Matching a target formation energy within a set of crystals that contain zirconium

Out of 13 crystals that contain zirconium, which one has a formation energy of -3.198 eV/atom, to within 0.100 eV/atom? I calculated the candidates one by one with SevenNet-0 in SevenNet.

The mean nearest-neighbour distance values below come from earlier calculations, one for each candidate.

| candidate | structure | mean nearest-neighbour distance (Å) |
|---|---|---|
| ZrHfN2 | C2 | 2.26 |
| ZrCoAs | P-42m | 2.53 |
| ZrHf3S8 | P-42m | 2.55 |
| KLaZr2O6 | P4/mmm | 2.25 |
| ZrHfO4 | Pmmm | 2.11 |
| Zr2HfSiO8 | Pmm2 | 2.01 |
| ZrTaSi4 | Amm2 | 2.57 |
| ZrTiO4 | Pnc2 | 1.92 |
| Zr2Hf3N5 | C2/m | 2.25 |
| NaZr2BiO6 | P4mm | 2.12 |
| ZrTiNi2 | Heusler | 2.70 |
| Zr10Al3As3 | P-62m | 2.79 |
| YZrPt2 | Amm2 | 2.85 |

To choose the next candidate, it helps that for crystals that contain zirconium a larger mean nearest-neighbour distance has mostly gone with a higher formation energy in earlier results. The first candidate is Zr2HfSiO8, with a formation energy of -2.939 eV/atom. This is too high. Going to a smaller mean nearest-neighbour distance leads to ZrTiO4, at 1.92 Å, which gives -3.203 eV/atom. That does it: ZrTiO4 gives -3.203 eV/atom, close enough to -3.198 eV/atom. The search took two runs.